Question: which of 15 crystals of space group P-3m1 reaches a Young's modulus of 175.04 GPa, within 10.00 GPa? Candidates are taken one by one and calculated with SevenNet-l3i5 in SevenNet. Earlier calculations give the following values of volume per atom for the candidates.

```json
[
  {"candidate": "MnFe2Ni9", "volume per atom (Å³)": 11.083},
  {"candidate": "LaAl2Pb2", "volume per atom (Å³)": 28.881},
  {"candidate": "ZrWN2", "volume per atom (Å³)": 11.438},
  {"candidate": "Co3Ni2Ag", "volume per atom (Å³)": 12.013},
  {"candidate": "CoCu", "volume per atom (Å³)": 11.461},
  {"candidate": "Ti2NbN3", "volume per atom (Å³)": 10.074},
  {"candidate": "ScAl2InO6", "volume per atom (Å³)": 10.914},
  {"candidate": "Cu2SiSnO4", "volume per atom (Å³)": 12.453},
  {"candidate": "Sn3Te2S", "volume per atom (Å³)": 29.774},
  {"candidate": "Hf3Ta3Al6C10", "volume per atom (Å³)": 11.620},
  {"candidate": "Mg6SeSO4", "volume per atom (Å³)": 12.915},
  {"candidate": "Hf2CrN3", "volume per atom (Å³)": 10.648},
  {"candidate": "AlGaCu2O4", "volume per atom (Å³)": 10.771},
  {"candidate": "HfAl2PbO6", "volume per atom (Å³)": 12.461},
  {"candidate": "Rb2ZnPtCl6", "volume per atom (Å³)": 26.865}
]
```

In previous results for crystals of space group P-3m1, the Young's modulus is mostly lower when the volume per atom is larger. That trend guides which candidate to try. The search begins with Hf3Ta3Al6C10, whose Young's modulus is 289.55 GPa. Above the target. Next is Rb2ZnPtCl6, with a volume per atom of 26.865 Å³, which is larger. The calculation gives 12.52 GPa. Since the value lies below the target, we take HfAl2PbO6, whose volume per atom is smaller at 12.461 Å³. Its result is 142.25 GPa. Below the target. Next is Co3Ni2Ag, with a volume per atom of 12.013 Å³, which is smaller. The calculation gives 177.47 GPa. Since this lies within the tolerance, the search ends with this crystal.